**Finding the pressure at which InCuTeO (Pmm2) reaches a target volume per atom**

Exercise: at which pressure does the volume per atom of InCuTeO (Pmm2) reach 19.84 Å³, within 0.03 Å³? Calculations with PBEsol in VASP answer this. Only the settings 0, 0.5, 1 and 2 GPa can be used for runs.

Start at 1 GPa: the result is 20.10 Å³.

Because pressure lowers the volume per atom, a result that is too high calls for 2 GPa next. It gives 19.83 Å³. This lies within the tolerance, so the search ends after two runs.